The task is to find the biaxial strain in the (0001) plane that brings the strain normal to the plane of Al5GaP6 (P31m) to 0.6 %. A deviation of up to 0.1 % is accepted. We use PBEsol in GPAW. Only the settings -1.6, -0.8, +0.8 and +1.6 % are available for runs.

The search begins at −0.8 %, with a result of 0.4 %.

The value so far is too low. It is known that a crystal that is stretched in a plane usually gets thinner across it. The next run therefore used −1.6 % and gave 0.9 %. The search ends without a match. The settings −1.6 % and −0.8 % are neighbours, and the target of 0.6 % lies between their results. Neither result is within the tolerance. The closest is −0.8 %, with 0.4 %. A straight line between the two results reaches the target at about −1.12 %.